Matching a target elastic constant C12 within crystals of space group Pm-3m

Among 11 crystals of space group Pm-3m, you look for an elastic constant C12 of 100.41 GPa, with a tolerance of 4.00 GPa. The calculations run one by one in UPET with PET-OMat-S.

We start from known values. The next table gives the mean nearest-neighbour distance of each candidate from earlier work.

```
candidate  mean nearest-neighbour distance (Å)
Sc3InC                                   2.467
Fe3GeC                                   2.016
Zr4C3N                                   2.340
Ca3GeN                                   2.611
Hf3NbC4                                  2.303
Si                                       2.527
Re3SnC                                   2.252
Ni3AgN                                   2.068
ScAl3N4                                  2.110
Zr3WN4                                   2.265
Ca3SiN                                   2.602
```

Among crystals of space group Pm-3m, those with a larger mean nearest-neighbour distance mostly have a lower elastic constant C12 in earlier results, and this guides our choice.

For Ca3SiN, the first candidate, you obtain 27.37 GPa.

To raise the value, you take Hf3NbC4, with a smaller mean nearest-neighbour distance (2.303 Å), and obtain 104.53 GPa.

From a linear estimate, the target sits at a mean nearest-neighbour distance of about 2.319 Å. Zr4C3N, with 2.340 Å, is the nearest candidate left and gives 99.14 GPa.

That matches the target of 100.41 GPa, and the search ends after three runs.